### Finding the strain along [100] under uniaxial stress that gives ScAlInN3 (Imm2) a desired mean nearest-neighbour distance

For ScAlInN3 (Imm2), the strain along [100] under uniaxial stress is sought at which its mean nearest-neighbour distance comes to 2.120 Å, within 0.001 Å, by means of PET-OMat-S+D3(BJ) calculations performed with UPET. Calculations are available only at -1.5, -1, -0.5 and 0 %, so the answer can be given only in terms of these settings.

The first run, at 0 %, gives 2.125 Å. It is established that stretching a crystal usually moves its atoms apart. As the value found up to this point is too high, the search continued at -1 %, where the calculation gave 2.114 Å. From a straight line through the last two results, the target should be reached at about -0.45 %, and the run at the nearest available setting, -0.5 %, yields 2.119 Å. The result is thus within the tolerance, which concludes the search after three runs.